For a set of 12 crystals that contain antimony, a candidate with an estimated Vickers hardness of 3.24 GPa, within 0.09 GPa, was sought. The calculations were performed with UPET and PET-MAD-S 1.6, one candidate at a time.

The following table lists the candidates together with their volume per atom, taken from earlier calculations.

```json
[
  {"candidate": "Ga2In2Sb2AsP (Cm)", "volume per atom (Å³)": 27.99},
  {"candidate": "In5Sb3P2 (R3m)", "volume per atom (Å³)": 31.06},
  {"candidate": "Al2GaSbAs2 (P3m1)", "volume per atom (Å³)": 25.00},
  {"candidate": "AlIn4Sb3As2 (Cm)", "volume per atom (Å³)": 31.04},
  {"candidate": "Ga5Sb3P2 (Imm2)", "volume per atom (Å³)": 25.08},
  {"candidate": "AlIn3Sb2P2 (Fmm2)", "volume per atom (Å³)": 28.59},
  {"candidate": "Ga3In2Sb5 (Imm2)", "volume per atom (Å³)": 31.26},
  {"candidate": "In5Sb3As2 (R3m)", "volume per atom (Å³)": 32.25},
  {"candidate": "Ga3In3Sb5As (Cm)", "volume per atom (Å³)": 30.81},
  {"candidate": "GaInB2Sb4 (Cm)", "volume per atom (Å³)": 24.38},
  {"candidate": "Al3GaSb3As (Pm)", "volume per atom (Å³)": 27.66},
  {"candidate": "AlIn4SbAsP3 (Pm)", "volume per atom (Å³)": 26.84}
]
```

The choice of the next candidate was based on earlier results for crystals that contain antimony, according to which a larger volume per atom is mostly accompanied by a lower estimated Vickers hardness.

The search was started with In5Sb3P2, giving 3.36 GPa.

The result lay above the target. Accordingly, a candidate with a larger volume per atom was selected, namely Ga3In2Sb5 (31.26 Å³), which gave 3.78 GPa.

The result for Ga3In2Sb5 moved away from the target, contrary to the rule of thumb, which indicates that the volume per atom is not the only factor. The search was nevertheless continued. Since the value exceeded the target, In5Sb3As2, with a larger volume per atom of 32.25 Å³, was calculated next, yielding 3.22 GPa.

Agreement within the tolerance was thereby obtained, and the search among the crystals was ended after three runs.